Matching a set electron affinity within a group of films with (110) faces

The search looks among 11 films with (110) faces for one with an electron affinity of 3.46 eV, within 0.10 eV. Each candidate is calculated in turn with PBE in VASP. The geometries come from an earlier relaxation with PBEsol.

Earlier calculations give the band gap of each candidate. The table below lists them.

\begin{tabular}{lrrr}
\hline
candidate & crystal structure & film & band gap (eV) \\
\hline
ScAlIn2N4(110) & – & 9 Å, Al at the surface & 0.225 \\
Sc2Si2O7(110) & C2/m & 5.1 Å & 3.757 \\
SnSeS(110) & Imma & 8.0 Å & 0.732 \\
CaMgTe2(110) & – & 9 Å, Mg at the surface & 0.925 \\
AgGaS2(110) & I-42d & 8.0 Å & 1.722 \\
CaTe(110) & – & 9 Å, Ca at the surface & 1.580 \\
ZnS(110) & zinc blende & 7.6 Å & 2.552 \\
SrCaF4(110) & – & 8 Å, Ca at the surface & 5.621 \\
Sc4InN5(110) & C2/m & 12.1 Å & 0.912 \\
AlN(110) & zinc blende & 6.2 Å & 2.468 \\
KF(110) & – & 11 Å, K at the surface & 4.680 \\
\hline
\end{tabular}

Among films with (110) faces, a larger band gap mostly goes with a smaller electron affinity, according to earlier results. The search made use of this.

1. The first calculation, for ScAlIn2N4(110), gives 4.07 eV.
2. The value is too high. The search moves to a larger band gap. CaMgTe2(110), with 0.925 eV, gives 4.15 eV.
3. Contrary to the rule of thumb, CaMgTe2(110) gives a result further from the target. The band gap does not account for everything. The search continues. Since the result is too high, the next candidate has a larger band gap. AgGaS2(110) (1.722 eV) gives 4.22 eV.
4. The result for AgGaS2(110) moved away from the target. This goes against the rule of thumb. The band gap is not all that counts. The search continues. To bring the value down, we choose a larger band gap. ZnS(110) has 2.552 eV and gives 3.48 eV.

This crystal is the one sought. The search needed four runs in total.